This section looks for a crystal among 9 films with (110) faces whose electron affinity is 5.13 eV, within 0.20 eV. Candidates are calculated one after another with LDA in SIESTA. The geometries come from an earlier relaxation with PBEsol. Each candidate's band gap comes from earlier calculations and is shown in the following table.

```
candidate     crystal structure                     film  band gap (eV)
SiO2(110)                rutile                    5.9 Å            4.0
MgSiN2(110)                   –  10 Å, Mg at the surface            2.7
NaSi2N3(110)             Cmc2_1                    4.8 Å            3.0
ZnGeP2(110)               I-42d                    5.8 Å            0.2
MgV2O6(110)                C2/m                    9.8 Å            2.4
CsKSiF6(110)              F-43m                   12.1 Å            6.8
ScInN2(110)              P4/mmm                    9.1 Å            0.1
ScNiSb(110)        half-Heusler                   19.2 Å            0.2
AlN(110)              rock salt                   17.2 Å            1.2
```

Within films with (110) faces, earlier results point to a smaller electron affinity for those with a larger band gap, in most cases. This serves as a guide in the search.

A first calculation for SiO2(110) yields an electron affinity of 4.40 eV. The result falls short of the target. Moving to a smaller band gap, the next candidate is NaSi2N3(110) (3.0 eV), which gives 1.32 eV. This does not fit the rule of thumb: the result for NaSi2N3(110) is further from the target, showing that band gap alone does not settle it. The search continues. With the result too low, ZnGeP2(110) follows, having a smaller band gap of 0.2 eV. It gives 5.27 eV. This crystal is the one that was looked for, found after three runs.